# Search over strain along [001] under uniaxial stress for a target density of WSnO5 (Pm)

At which strain along [001] under uniaxial stress does the density of WSnO5 (Pm) come to 6.583 g/cm³? The tolerance is 0.009 g/cm³. Runs are done with PBEsol in VASP 6.6.1. The choice is limited to 0, +1.2, +2.4 and +3.6 %. Runs at other settings are not possible.

Starting point: +3.6 %. Result: 6.473 g/cm³. The value so far is too low. It is known that stretching a crystal usually lowers its density. So the next setting is +1.2 %. It gives 6.589 g/cm³. This lies within the tolerance. The search ends.